This section follows a search for the biaxial strain in the (001) plane that brings the strain normal to the plane of PdPtSi2 (Pmn2_1) to -1.19 %, with a tolerance of 0.20 %, based on PET-OMat-S runs in UPET 0.3.1. Runs are available at -1.6, -0.8, +0.8 and +1.6 % and at no other settings, which means the setting in question can only be one of these.

The first run, at +1.6 %, gives -1.54 %. It is known that a crystal that is stretched in a plane usually gets thinner across it. With the current value too low, this pointed the search toward -0.8 %, and the run there gave 0.80 %. Since the results at -0.8 % and +1.6 % bracket the target, +0.8 %, which lies between them, is tried next. It gives -0.77 %. No available setting met the tolerance. The target -1.19 % lies between the results for +0.8 % and +1.6 %, which are neighbours among the settings, but neither came close enough. The nearer of the two is +1.6 %, at -1.54 %, and a straight line between the two results reaches the target at about +1.24 %.